Among 12 crystals of space group P-43m, we look for one with an elastic constant C12 of 22.2 GPa, to within 4.0 GPa. Candidates are calculated one after another with PET-OMAD-S in UPET. The table gives the volume per atom of the candidates, taken from earlier calculations.

| candidate | volume per atom (Å³) |
|---|---|
| AlGa3Bi4 | 31.8 |
| Ge3C5 | 10.1 |
| Mg4TiN4 | 12.4 |
| SiSn3C4 | 14.3 |
| Ga3InAs4 | 24.1 |
| Ga3InP4 | 21.4 |
| Si5Ge3 | 20.9 |
| Al4PN3 | 12.7 |
| NbAu3Se4 | 27.5 |
| Ga3InN4 | 12.3 |
| Al4P3N | 17.4 |
| Na3LiCl4 | 26.8 |

Within crystals of space group P-43m, earlier results show that candidates with a larger volume per atom mostly have a lower elastic constant C12. The next candidate is chosen accordingly.

First candidate: SiSn3C4, with 107.9 GPa. To lower the result, NbAu3Se4 is taken next, with a larger volume per atom of 27.5 Å³. It gives 19.6 GPa. The tolerance is met, and the search ends with this crystal.